At what pressure is the minimum direct gap of ZnAg2SnS4 (I-42m) 0.239 eV, to within 0.005 eV? We find out with PBEsol calculations in VASP 6.6.1. Runs are possible only at 1.5, 3, 4.5 and 6 GPa.

The first try uses 3 GPa and yields 0.210 eV.
The value lies below the target, and a single point gives no direction. We therefore try 1.5 GPa and get 0.178 eV.
A linear estimate places the target at about 4.4 GPa. Since 4.5 GPa is the nearest available setting, the next run uses it and gives 0.241 eV.
This lies within the tolerance, so the search ends after three runs.